### Control of the mean nearest-neighbour distance of GaInAsP (Pmm2) through the biaxial strain in the (001) plane

This section determines the biaxial strain in the (001) plane at which GaInAsP (Pmm2) has a mean nearest-neighbour distance of 2.450 Å, to within 0.001 Å, using WC calculations in GPAW 26.7.0. I could run the calculations only at the following settings: -1, -0.5, 0, +0.5 and +1 %.

At +1 %, the first calculation yielded 2.467 Å.

The last result was too high, and because stretching a crystal usually moves its atoms apart, the following run used 0 %. It returned 2.458 Å.

A linear estimate from the last two results puts the target near −0.89 %. I used the closest available setting, −1 %, which gave 2.450 Å.

This falls within the tolerance, and the search was complete.

I list the runs here in the order in which they were performed.

| strain (%) | mean nearest-neighbour distance (Å) |
|---|---|
| 1 | 2.467 |
| 0 | 2.458 |
| −1 | 2.450 |